We determine the share of W replaced by Mn at which CoWP (Pnma) has a formation energy of -0.61 eV/atom. The tolerance is 0.01 eV/atom. Calculations use MACE-MPA-0 as implemented in MACE 0.3.16. Calculations are available only at 0, 25, 50, 75 and 100 %.

The initial setting is 50 %. It yields -0.55 eV/atom. This value is too high. One run does not show the direction, so we try 25 %. It gives -0.51 eV/atom. The step moved the value away from the target. A run at 100 %, on the opposite side, returns -0.67 eV/atom. A straight line through the last two runs reaches the target near 72 %. The nearest available setting is 75 %. It gives -0.61 eV/atom. This is within the tolerance, so no further run is needed.